At what biaxial strain in the (100) plane does the strain normal to the plane of ScAlN2 (P4/mmm) come to −0.825 %, within 0.100 %? Calculations with PBEsol in ABINIT provide the answer. I could run the calculations only at the following settings: -2.4, -1.2, +1.2 and +2.4 %.

At −1.2 %, the first calculation yielded 0.514 %.

It is known that a crystal that is stretched in a plane usually gets thinner across it. Because the current value was too high, this pointed to +1.2 % as the next setting, and the run there gave −0.463 %.

The last two runs, joined by a straight line, point to about +2.1 %. I therefore calculated at +2.4 % and obtained −0.868 %.

Since this value lies within the tolerance, no further runs were needed, and the search took three runs in total.